Search among films that contain phosphorus for a target ionisation energy

Among 9 films that contain phosphorus, which one has an ionisation energy of 5.652 eV, within 0.010 eV? LDA calculations in VASP 6.6.1 are run for one candidate at a time. Before these calculations, all structures had been relaxed with PBE. From earlier calculations, the candidates have the following values of band gap.

```
candidate          crystal structure                     film  band gap (eV)
InP(110)                 zinc blende                   10.5 Å           0.90
Al2AsP(11-20)                    R3m                    7.9 Å           1.21
B7As2P5(110)                       –  11 Å, As at the surface           0.25
AlGa4P5(100)                   I-4m2                    7.8 Å           1.19
B2PN(11-20)                      R3m                    5.8 Å           1.09
AlGa2In2P5(11-20)                R3m                    8.0 Å           1.29
Al2InP3(11-20)                  P3m1                    4.0 Å           2.06
Pb2PF(11-20)                    R-3m                    4.2 Å           1.02
BP(10-10)                   wurtzite                    5.5 Å           0.89
```

In earlier data on films that contain phosphorus, candidates whose band gap is larger mostly also have an ionisation energy that is higher. The next pick relies on this. Starting with B7As2P5(110) gives an ionisation energy of 5.472 eV. Too low. Next is a crystal with a larger band gap, BP(10-10) at 0.89 eV. Result: 5.658 eV. This crystal meets the target. Done.